### Searching crystals of four elements for a given volume per atom

Calculations with PBE+D3(BJ) in Quantum ESPRESSO 7.5 are run on 12 crystals of four elements in turn. The aim is a volume per atom of 28.55 Å³. The tolerance is 0.70 Å³. The search uses the known mean atomic mass of each candidate, given below.

```
candidate	structure	mean atomic mass (u)
GaInSeS	P3m1	73.89
Ga4Tl4Se7S	P3m1	105.08
Bi2S2ICl	Pmn2_1	107.40
GaAuSeS	Cm	94.43
RbNaCl2O8	R3m	25.61
In6TeSe4S	Cm	97.04
Sb2Te2ICl	P3m1	110.18
CdHgI2Br2	P-4m2	121.10
GaCuSb2Se5	P3m1	85.74
LiGaH4O4	P2/m	14.47
ZnAg2PbS4	I-42m	77.07
Ba2CdSnH8	P4mm	42.82
```

The choice of candidates is guided by earlier results for crystals of four elements. In these, the volume per atom is mostly larger when the mean atomic mass is higher.

1. The first calculation is for In6TeSe4S. The volume per atom is 26.29 Å³.
2. The value is too low. Bi2S2ICl is calculated next, because its mean atomic mass of 107.40 u is higher. The result is 27.53 Å³.
3. A linear estimate from the last two results points to a mean atomic mass of about 115.92 u. The closest remaining candidate is CdHgI2Br2, with 121.10 u. Its result is 36.66 Å³.
4. From the two latest results, a linear estimate puts the target at a mean atomic mass of 108.93 u. The next candidate is Sb2Te2ICl, whose mean atomic mass is 110.18 u. The calculation gives 32.79 Å³.

No crystal meeting the target of 28.55 Å³ was found. The search rule and the computed results narrow the mean atomic mass to the range from 107.40 u to 110.18 u. None of the candidates not yet computed lies within that range. The closest computed value was 27.53 Å³, for Bi2S2ICl.